Among 11 crystals that contain nitrogen, I searched for one whose band gap is 1.0 eV to within 0.1 eV. Each candidate was calculated separately with vdW-DF3-opt2 in Quantum ESPRESSO. I start from the mean nearest-neighbour distance of the candidates, which earlier calculations have already determined. The values are listed below.

```
candidate    structure  mean nearest-neighbour distance (Å)
Al4PN3           Pm-3m                                 2.19
Si5GeN8            I-4                                 1.76
HfSi5N8            I-4                                 1.76
Si5SnN8            I-4                                 1.76
ZrSi5N8            I-4                                 1.77
BN            P6_3/mmc                                 1.45
NbN            WC type                                 2.23
Ga2In4As3N3       P3m1                                 2.23
InAlN2          Pmn2_1                                 1.96
Al3B3Sb2PN3       P31m                                 1.83
Zr2CN           P4/mmm                                 2.32
```

Earlier results for crystals that contain nitrogen link the two properties: a larger mean nearest-neighbour distance mostly means a smaller band gap. I pick the candidate accordingly.

I began with Zr2CN, whose band gap I calculated as 0.0 eV. Since the value falls short of the target, I took Al4PN3, whose mean nearest-neighbour distance is smaller at 2.19 Å. The result was 0.6 eV. To bring the value up, I picked InAlN2, with a smaller mean nearest-neighbour distance (1.96 Å), and got 1.0 eV. This is the crystal the search was meant to find, and no further candidates need checking.